The task is to find the biaxial strain in the (001) plane that brings the mean nearest-neighbour distance of LaScO3 (Pnma) to 2.132 Å, within 0.001 Å. Each run is a calculation with PBEsol in VASP 6.6.1. Runs are possible only at the settings -2, -1, 0, +1 and +2 %.

At 0 %, the calculation gives 2.147 Å. The value so far is too high. We know that stretching a crystal usually moves its atoms apart. This tells us which side to search. The next setting is -2 %, and it gives 2.132 Å. This lies within the tolerance, so we are done.